The biaxial strain in the (0001) plane that gives NiPd (R-3m) a chosen density

At what biaxial strain in the (0001) plane does NiPd (R-3m) have a density of 10.830 g/cm³, within 0.030 g/cm³? PBEsol runs in GPAW are used to find out. Runs are possible only at -2, -1, 0, +1 and +2 %.

A first calculation at 0 % returns 10.755 g/cm³.

The value so far is too low. Since stretching a crystal usually lowers its density, the next setting is -2 %. It gives 11.030 g/cm³.

From the last two runs, a linear estimate gives roughly -0.5 %. -1 % is the nearest setting on offer, and it yields 10.892 g/cm³.

No setting hits the target. -1 % and 0 % are neighbours, and 10.830 g/cm³ lies between their results, but neither result is within the tolerance. Closest is -1 %, with 10.892 g/cm³. A straight line between the two reaches 10.830 g/cm³ at about -0.5 %.